Goal: among 12 crystals of space group R3, find one with a mean nearest-neighbour distance of 2.81 Å, within 0.03 Å. Mean nearest-neighbour distance is calculated one candidate at a time with PBE+D3(BJ) in VASP. Known mean atomic mass for each candidate:

| candidate | mean atomic mass (u) |
|---|---|
| Cr2SiGeTe6 | 97 |
| CdSnBr6 | 89 |
| ZrHfTiTe6 | 120 |
| InBSb2 | 92 |
| ZrHfTiSe6 | 88 |
| AlGaBi2O6 | 61 |
| ZrHfTiS6 | 57 |
| InBN2 | 38 |
| ScSbI6 | 116 |
| InBAs2 | 69 |
| Pt3Se4S2 | 107 |
| InBP2 | 47 |

The choice follows a trend seen before in crystals of space group R3. A higher mean atomic mass there mostly means a larger mean nearest-neighbour distance.

First candidate: InBP2. Mean nearest-neighbour distance: 2.05 Å. The result is below target, so Pt3Se4S2, with a higher mean atomic mass of 107 u, is next. It gives 2.46 Å. Result too low. Next candidate ZrHfTiTe6, mean atomic mass 120 u, higher than before. Result 2.81 Å. Match found after three runs: this is the crystal that was sought.